To find the thickness of a film with (100) faces at which the mean nearest-neighbour distance of Sr3SiO (Pnma) is 2.6100 Å, within 0.0020 Å, I ran a series of calculations with PBEsol in the unnamed code. Runs are possible only at 3.5, 7.1, 10.6 and 14.1 Å, so that is the set of settings to choose from.

My starting point was 14.1 Å, and the result there was 2.6162 Å. With the first run at the very end of the range and its value too high, there was just one direction left to go. 10.6 Å came next and gave 2.6101 Å. Since this lies within the tolerance, the search was complete after two runs.